The aim of this part was to find the thickness of a film with (010) faces at which the band gap of Zn3HgS4 (Cm) reached 2.174 eV, within 0.050 eV. To answer this, calculations were run with PBEsol+D3(BJ) in SIESTA. For the geometry, structures that had previously been relaxed with PBE were used. We were able to run the calculations at 3.9, 5.9, 7.9 and 9.8 Å and at no other settings.

The search began at 3.9 Å, with a result of 2.939 eV. Since the first run had been at the end of the available settings and its value was too high, the remaining candidates all lay on one side. Running 5.9 Å next gave 2.410 eV. The direction was right but the step was too small. A run further on, at 9.8 Å, gave 1.988 eV. The target was enclosed by the runs at 5.9 Å and 9.8 Å. A run at 7.9 Å, between them, gave 2.194 eV. With 2.194 eV at 7.9 Å, the target was met after four runs.